Which of these 13 crystals that contain chlorine reaches a maximum zone-centre phonon frequency without LO shift of 1088 cm⁻¹ (within 40 cm⁻¹)? We check one candidate after another with PBEsol calculations in CP2K 2026.2.

The table below lists the volume per atom for each candidate, as found in earlier calculations.

```
candidate          structure  volume per atom (Å³)
RbClO4              P4_2/nmc                  17.8
Ca3PCl3                Pm-3m                  25.5
Ca6SbPCl6             P4/mmm                  27.7
BaCdCl2F2               R-3m                  24.4
RbNiCl3             P6_3/mmc                  24.0
CsPbCl3     cubic perovskite                  36.4
Cs2SnPbCl6            P4/mmm                  35.6
Sr3PCl3                Pm-3m                  30.5
Pb2SbCl                 P3m1                  37.0
CuCl             zinc blende                  18.5
PdSnCl6                  R-3                  24.0
KHCl2                 I4/mcm                  23.3
SrSnPCl                  R3m                  29.0
```

To choose among the candidates, we lean on earlier results for crystals that contain chlorine. In those, a larger volume per atom mostly came with a lower maximum zone-centre phonon frequency without LO shift. The first candidate, Cs2SnPbCl6, gives 243 cm⁻¹. Since that falls short, we go for a smaller volume per atom. CuCl, with a volume per atom of 18.5 Å³, gives 171 cm⁻¹. CuCl does not follow the rule of thumb: its result moved away from the target. So the volume per atom is not everything, and we continue. To bring the value up, we choose a crystal with a smaller volume per atom, namely RbClO4 (17.8 Å³). The result is 1089 cm⁻¹. So this crystal matches within the tolerance, and the search stops here.